Tuning the band gap of PbO (single layer) by strain along the line at right angles to a shortest lattice vector under uniaxial stress

Aim: find the strain along the line at right angles to a shortest lattice vector under uniaxial stress at which PbO (single layer) has a band gap of 3.368 eV (tolerance 0.003 eV). Method: HSE06, run in VASP. These calculations use geometries relaxed earlier with PBE. Possible settings for the runs: 0, +1.5, +3 and +6 % only.

At 0 % the result is 3.362 eV. A value below the target at the end of the range leaves only one direction open. The run with +1.5 % comes next and gives 3.369 eV. That meets the target of 3.368 eV within tolerance. No further runs needed. The runs, interpolated, would give exactly 3.368 eV at about +1.29 %.